### Determination of the biaxial strain in the (10-10) plane at which Ba2BiSbO6 (R-3) reaches a specified density

At which biaxial strain in the (10-10) plane does the density of Ba2BiSbO6 (R-3) come to 7.47 g/cm³, to within 0.01 g/cm³? Calculations with PBEsol in the unnamed plane-wave code are used to answer this. Calculations are available only at the following settings: -1.6, -0.8, 0, +0.8 and +1.6 %.

At 0 %, the initial calculation yields 7.49 g/cm³.

So far the result is too high. It is known that stretching a crystal usually lowers its density. The search therefore moves to +0.8 %, which yields 7.47 g/cm³.

The deviation from the target is within the tolerance, and the search stops here.